At which thickness of a film with (010) faces does the ionisation energy of AlGa3AsP3 (Cm) come to 5.749 eV, within 0.020 eV? This is determined with HSE06@PBE in GPAW. Relaxation of the structures had been carried out beforehand with PBE. Calculations are available for 3.9, 5.9, 7.9 and 9.8 Å only.

The first calculation, at 3.9 Å, results in 6.063 eV.

Since the value at the extreme setting was already too high, the search is limited to the settings on one side. 7.9 Å is tried next and gives 5.794 eV.

The last step went the right way but not far enough, so 9.8 Å, further on, is tried next. It gives 5.752 eV.

This is within the tolerance, and the search is ended.